We determine, with PBE calculations in CP2K 2026.2, the biaxial strain in the (0001) plane that brings the band gap of MoSe2 (P6_3/mmc) to 0.793 eV within 0.004 eV. The structures used here had been relaxed with PBE+D3(BJ) in a previous step. The available settings are limited to -1.6, -0.8, 0, +0.8 and +1.6 %.

The search begins at 0 %, with a result of 0.748 eV. The value is below the target. Since a single run gives no direction, a second run follows at +1.6 %, with 0.713 eV.

The last two runs, joined by a straight line, point to about -2.06 %. At -1.6 %, the nearest available setting, the result is 0.794 eV. This meets the target of 0.793 eV within the tolerance, and no further runs are needed.